# Finding the pressure that gives W2MoO9 (Cmmm) the wanted volume per atom

For W2MoO9 (Cmmm), the task is to tune the pressure until the volume per atom is 14.62 Å³ to within 0.04 Å³. The calculations were done with PET-OMAD-S in UPET. Runs are limited to 0, 2.5, 5, 7.5 and 10 GPa, and no other settings are available.

Starting at 0 GPa, the result is 15.01 Å³. The current value is too high, and pressure lowers the volume per atom. That makes 5 GPa the sensible next step. It gave 14.60 Å³. So the answer is 5 GPa, where the value comes out at 14.60 Å³ (14.62 Å³ wanted), after two runs.